Using r2SCAN in GPAW, we look for the share of Nb replaced by Mo that brings the formation energy of Ta2Nb3WC3N3 (P31m) to -0.6911 eV/atom, within 0.0300 eV/atom. Here the calculation accepts only a few settings, namely 0, 33.3, 66.7 and 100 %.

We start with 0 % and obtain -0.8517 eV/atom.
Our first choice is the setting at one end of the range, and the result is too low. Only one side is left to search. We continue with 33.3 %, which gives -0.7424 eV/atom.
We are moving toward the target, but too slowly. A run further on, at 66.7 %, gives -0.6154 eV/atom.
We find no setting within the tolerance. The results for 33.3 % and 66.7 % enclose the target, -0.6911 eV/atom, and 33.3 % lies closest at -0.7424 eV/atom. Drawing a straight line between the two, we estimate the target at about 47 %.

For reference, the table sets out all the runs so far, from first to last.

```
share replaced (%)	formation energy (eV/atom)
0	-0.8517
33.3	-0.7424
66.7	-0.6154
```